### TiO2 (I4_1/amd): finding the biaxial strain in the (100) plane that gives the wanted band gap

We calculate the band gap of TiO2 (I4_1/amd) with PBEsol in SIESTA at several values of the biaxial strain in the (100) plane, and stop when it reaches 2.032 eV within 0.006 eV. Before these calculations, r2SCAN relaxes all crystal structures. At present the workflow accepts just the settings -1.5, 0, +1.5 and +3 %.

The first run, at 0 %, gives 2.049 eV.

Since the value is too high and one point gives no direction, we make a second run at -1.5 %. It yields 2.018 eV. The results for the neighbouring settings -1.5 % and 0 % straddle 2.032 eV, and neither is close enough. The search settles on -1.5 %, the closer of the two, with 2.018 eV. A linear fit between them reaches the target at about -0.8 %.